The aim is to find the biaxial strain in the (0001) plane at which the volume per atom of NbSeS (P-6m2) reaches 19.06 Å³, within 0.05 Å³. This is determined with PBE+D3(BJ) calculations in GPAW 26.7.0. Runs are available at -1.5, -0.75, 0, +0.75 and +1.5 % and at no intermediate or further settings.

At −1.5 %, the first calculation gives 18.87 Å³. Because stretching a crystal usually gives it more volume, a value that is too low indicates which side to search. The next setting was 0 %, and the result was 19.32 Å³. Drawing a straight line through the last two points puts the target near −0.87 %. The run at −0.75 %, the nearest available setting, gives 19.09 Å³. This meets the target within the tolerance. The search stops here, with three runs made in total.